Which of 13 crystals of two elements has a maximum zone-centre phonon frequency without LO shift of 134 cm⁻¹, within 10 cm⁻¹? The maximum zone-centre phonon frequency without LO shift is calculated with PBEsol+D3 in SIESTA, one candidate at a time. Values of mean nearest-neighbour distance, known from earlier calculations, are as follows for each candidate.

```
candidate	structure	mean nearest-neighbour distance (Å)
AlN	rock salt	2.02
CsF	rock salt	2.96
AgCl	rock salt	2.70
GaS	P6_3/mmc	2.34
AgI	wurtzite	2.75
CaSe2	I4/mmm	2.67
BN	zinc blende	1.56
GaSb	wurtzite	2.64
SrF2	fluorite	2.49
BaF2	fluorite	2.66
InP	zinc blende	2.55
InAs	zinc blende	2.63
GaP	zinc blende	2.36
```

For crystals of two elements, earlier results suggest that a larger mean nearest-neighbour distance usually comes with a lower maximum zone-centre phonon frequency without LO shift, so the choice follows that trend.

The first candidate is CsF. Its maximum zone-centre phonon frequency without LO shift comes out as 122 cm⁻¹. This is too low, so a crystal with a smaller mean nearest-neighbour distance is taken next: AgI, with 2.75 Å. It gives 140 cm⁻¹. Since this value is within the tolerance of the target, the crystal is the one sought, found after two runs.